For MgZn3O4 (R3m), find the biaxial strain in the (10-10) plane at which the volume per atom comes to 11.770 Å³ within 0.008 Å³. Each run is a calculation with PET-OMAD-S in UPET. At settings other than -1.5, -1, -0.5 and 0 %, no runs are possible.

To begin, 0 % is tried, giving 11.829 Å³. So far the result is too high, and stretching a crystal usually gives it more volume. This points to -0.5 % as the next setting. It gives 11.775 Å³. Here the result meets the target of 11.770 Å³ within the tolerance, and the search is finished.